For AlRu (CsCl type), we look for the shear strain between [001] and [110] that brings the Fermi velocity to 6.909 ×10⁵ m/s, within 0.005 ×10⁵ m/s. The runs are done with HSEsol in the unnamed code. Runs can only be done at 0, +1.5, +3 and +4.5 %. Nothing in between is available.

The search begins at 0 %, with a result of 6.928 ×10⁵ m/s.

With the first run at an extreme setting giving too high a value, there was only one way to go, and +1.5 % was run next, giving 6.910 ×10⁵ m/s.

This meets the tolerance, which ends the search after two runs.